At what biaxial strain in its plane does the effective hole mass of As2SeS2 (single layer) reach 0.81 mₑ, within 0.01 mₑ? This is determined by calculations with PBE in VASP 6.6.1. The available settings are limited to -2, -1, 0, +1 and +2 %, and no runs can be made at other values.

A first run is made at 0 %. It gives 0.87 mₑ.

Too high. With one run only, the direction is unclear, and a second run at +2 % is made. It yields 1.02 mₑ.

Drawing a straight line through the last two results places the target at about -0.8 %. The run is made at -1 %, the nearest setting, and gives 0.81 mₑ.

This agrees with the target of 0.81 mₑ within the tolerance. The search stops.